# A search among crystals of space group Pm that contain oxygen for a crystal with a given density

Which of 8 crystals of space group Pm that contain oxygen has a density of 5.1 g/cm³, within 0.2 g/cm³? We calculate the density one candidate at a time with SevenNet-l3i5+D3(BJ) in SevenNet.

Each candidate's mean atomic mass, already known, appears in the table below.

```
candidate	mean atomic mass (u)
CsNaH2O2	31.7
LaLu2YO6	67.4
KNaH2O2	16.0
BaPb3O4	102.9
RbNaH2O2	23.7
Si2GeSnO8	31.3
SiGePb2O8	53.6
ZrHfSiGeO8	41.5
```

Earlier results for crystals of space group Pm that contain oxygen show that those with a higher mean atomic mass mostly have a higher density, and this guided the choice of candidates.

We begin with RbNaH2O2, which gives 2.5 g/cm³. To raise the result, we choose a crystal with a higher mean atomic mass, SiGePb2O8 at 53.6 u, which gives 7.9 g/cm³. A linear estimate from the last two results places the target near a mean atomic mass of 38.1 u, so we take ZrHfSiGeO8, the closest remaining candidate at 41.5 u, which yields 6.4 g/cm³. From the last two results, a linear estimate suggests a mean atomic mass of about 31.0 u. Among the remaining crystals, Si2GeSnO8 (31.3 u) lies nearest and gives 5.6 g/cm³. The guiding rule, applied to the results gathered so far, narrows the mean atomic mass of the wanted crystal to the range from 23.7 u to 31.3 u. None of the candidates left to try falls within it, so the screening stops short of its aim, the nearest value being the 5.6 g/cm³ found for Si2GeSnO8.